Among 8 crystals of space group Pmmm that contain carbon, one with a transverse speed of sound of 4.30 km/s, within 0.06 km/s, is sought. Candidates are calculated one at a time with PET-OMat-S in UPET 0.3.1.

The table lists the volume per atom of each candidate from earlier calculations.

```
candidate,volume per atom (Å³)
VCr3C4,8.6
ErTiC4,9.4
ErZrC4,10.4
Mg2Co3Ni3C2,10.9
Cr3NiC4,8.4
TiTa7C8,11.1
ErHfC4,10.3
ErScC4,9.9
```

In earlier results for crystals of space group Pmmm that contain carbon, volume per atom and transverse speed of sound mostly move in opposite directions, a larger volume per atom coming with lower values of transverse speed of sound. The next candidate is chosen accordingly.

Calculated first, ErHfC4 gives 2.64 km/s. Too low. Moving to a smaller volume per atom, the next candidate is Cr3NiC4 (8.4 Å³), which yields 4.26 km/s. This is the crystal that was looked for, and the search ends.